## Adjusting pressure to reach a target volume per atom in PdTe2 (CdI2 type)

At which pressure does PdTe2 (CdI2 type) have a volume per atom of 24.146 Å³, to within 0.100 Å³? Calculations with PBE in VASP are used to answer this. Runs are possible only at the following settings: 0, 1.5, 3 and 6 GPa.

A first run at 1.5 GPa comes out at 24.627 Å³. The value so far is too high. Because pressure lowers the volume per atom, the next run uses 3 GPa, which gives 24.085 Å³. Here the result falls within the tolerance around the target 24.146 Å³, and the search ends.